Question: at which pressure does the mean nearest-neighbour distance of LaFeAsO (P4/nmm) reach 2.3066 Å, within 0.0030 Å? Calculations with PBEsol in VASP 6.6.1 answer it. Runs are possible only at 0, 5, 10 and 20 GPa.

At 0 GPa, the first result is 2.3253 Å. The value so far is too high. Since pressure usually brings the atoms closer together, the next run uses 5 GPa. It gives 2.3073 Å. This meets the target of 2.3066 Å within the tolerance, and the search stops.